# Matching the volume per atom of TaNbN2 (P-3m1) to a target value through the biaxial strain in the (11-20) plane

At which biaxial strain in the (11-20) plane does the volume per atom of TaNbN2 (P-3m1) come to 10.896 Å³, within 0.010 Å³? This is determined with optB88-vdW in CP2K. Calculations are available for -0.75, 0, +0.75 and +1.5 % only.

A first run at +0.75 % gives 11.079 Å³. The result is too high, and stretching a crystal usually gives it more volume. The next setting is therefore 0 %, for which 10.981 Å³ is obtained. A straight line through the last two runs reaches the target at about −0.65 %. The nearest available setting, −0.75 %, gives 10.890 Å³. With this, the tolerance is satisfied. In total, three runs were made.